**Determination of the biaxial strain in the (0001) plane that gives In2Ni3Cu (P-6m2) a specified volume per atom**

The task is to determine the biaxial strain in the (0001) plane at which the volume per atom of In2Ni3Cu (P-6m2) reaches 15.484 Å³, within 0.020 Å³. This is addressed by calculations with PBEsol in Quantum ESPRESSO. Only the following settings can be evaluated: -1, -0.5, 0, +0.5 and +1 %.

A first calculation at 0 % yields 15.367 Å³.
With the result too low, the next setting is chosen on the side indicated by physics: stretching a crystal usually gives it more volume. The run at +0.5 % returns 15.483 Å³.
The result agrees with the target of 15.484 Å³ within the tolerance, so no further runs are needed.